We determine the strain along [111] under uniaxial stress at which the volume per atom of CdS (zinc blende) reaches 24.876 Å³ to within 0.010 Å³, using PBEsol calculations in VASP. The settings considered here are limited to 0, +0.8, +1.6 and +2.4 %.

Starting at 0 %, we obtain 24.806 Å³. The present value is too low. Because stretching a crystal usually gives it more volume, the appropriate next setting is +0.8 %, and this yields 24.879 Å³. The result agrees with 24.876 Å³ to within the tolerance, so the search ends here, after two runs in total. The interpolated setting for exactly 24.876 Å³ is approximately +0.767 %.